## The lattice parameter c of Ag2PtH2 (Immm) as a function of share of Ag replaced by Li

To determine the share of Ag replaced by Li that gives Ag2PtH2 (Immm) a lattice parameter c of 2.9941 Å (within 0.0100 Å), I performed calculations with PBEsol in GPAW. Calculations are available only at the following settings: 0, 25, 50, 75 and 100 %.

A first calculation at 100 % yields 3.1053 Å.
I began at one end of the range of settings, and the result there was too high. All remaining candidates lie on the opposite side, so the second run uses 75 %. It gives 2.9901 Å.
The result falls within the tolerance, and two runs were enough to reach it.